## Finding the biaxial strain in the (100) plane at which NiPb3P4 (I-42m) reaches a target density

To find the biaxial strain in the (100) plane that gives NiPb3P4 (I-42m) a density of 6.44 g/cm³ (within 0.01 g/cm³), I ran a series of PBE calculations in the unnamed code. Only the following settings can be run: -2, -1, 0, +1 and +2 %.

The first calculation is at +2 % and yields 6.29 g/cm³. The value so far is too low. Since stretching a crystal usually lowers its density, the next setting to try is 0 %, which gives 6.39 g/cm³. Drawing a straight line through the last two points puts the target near -1.0 %. I used -1 %, the closest available setting, and got 6.44 g/cm³. That is within tolerance of the target, so the search stops here.